The Drude plasma energy of OsB2 (Pmmn) as a function of the biaxial strain in the (010) plane

For OsB2 (Pmmn), the aim is a Drude plasma energy of 4.62 eV, within 0.01 eV, and the quantity to be varied is the biaxial strain in the (010) plane. The calculations were carried out at the r2SCAN level in the unnamed plane-wave code. Calculations are, however, available only at -1.2, 0, +1.2 and +2.4 %, so the answer must be drawn from these settings alone.

The first run, at +1.2 %, gives 4.59 eV. The result lies below the target, but one run cannot indicate the direction to move. A second run at -1.2 % gives 4.69 eV. Drawing a straight line through the two most recent results, one expects the target at roughly +0.5 %. At 0 %, the nearest available setting, the value is 4.62 eV. With the target met to within the tolerance, nothing further is required.